Task: find the strain along [110] under uniaxial stress at which IrO2 (rutile) has a mean nearest-neighbour distance of 1.941 Å, within 0.001 Å. The runs use PBEsol in the unnamed plane-wave code. We can run the calculation at -3, -2, -1 and 0 % only.

Start at 0 %. The result is 1.953 Å.

So far the value is too high. Since stretching a crystal usually moves its atoms apart, we move to -2 %. The result is 1.941 Å. The value lies within the tolerance, so we stop.